## Which of the crystals that contain iodine has the elastic constant C12 we want

The task is to find, among 14 crystals that contain iodine, a crystal with an elastic constant C12 of 24.84 GPa, to within 0.80 GPa, calculating one candidate at a time with PET-MAD-S 1.6+D3(BJ) in UPET.

Each candidate's mean nearest-neighbour distance is already known from earlier calculations, and the table below lists them:

```
candidate  structure  mean nearest-neighbour distance (Å)
MgScSe2I       I-4m2                                2.656
MgZn3I8        P-3m1                                2.846
SbAsI6            R3                                2.886
InSbI6            R3                                2.941
ZnHgBiI         P3m1                                2.731
SrCaI2F2        R-3m                                2.785
AsTeI           P3m1                                2.877
ScSbI6            R3                                2.906
YSbI6             R3                                3.025
HfPI            P3m1                                2.677
Ag4I3Cl         P3m1                                2.782
MgZnAsI         P3m1                                2.542
BiSbI6          P312                                3.039
ZrPI            P3m1                                2.700
```

So, going by earlier results for crystals that contain iodine, a larger mean nearest-neighbour distance mostly means a lower elastic constant C12, and that is how the candidate is chosen. Our first pick is BiSbI6. It comes out at 7.22 GPa. The value is too low. The next choice is therefore ZnHgBiI, which has a smaller mean nearest-neighbour distance of 2.731 Å, and its result is 25.26 GPa. That settles it: this crystal is the one we were looking for.